### Selecting a crystal with a target band gap from crystals of space group I-4m2 that contain phosphorus

Calculations with r2SCAN+D3(BJ) in GPAW are used to search 9 crystals of space group I-4m2 that contain phosphorus for one whose band gap comes to 1.804 eV, allowing a deviation of 0.040 eV, with one candidate calculated at a time. The geometries were not relaxed anew here, but taken from an earlier relaxation with PBEsol. Each candidate's mean atomic mass is available beforehand and is given in the following table.

```
candidate	mean atomic mass (u)
Ga3AsP2	58
AlIn2AsP2	66
AlGa2P3	43
Ga2InP3	58
Al3AsP2	36
Al3As2P	44
Ga2InAs2P	73
AlB2AsP2	31
GaTlAsP	95
```

Among crystals of space group I-4m2 that contain phosphorus, a higher mean atomic mass has mostly gone together with a smaller band gap in earlier results, which provides a guide for the search.

1. The search begins with AlIn2AsP2, whose band gap comes out as 1.408 eV.
2. This falls short of the target, and the search therefore turns to a crystal with a lower mean atomic mass, namely Ga2InP3 (58 u). Its result is 1.698 eV.
3. Because the value is below the target, Al3As2P is tried next, since its mean atomic mass of 44 u is lower. It returns 1.805 eV.

It follows that this is the crystal being looked for, found after three runs.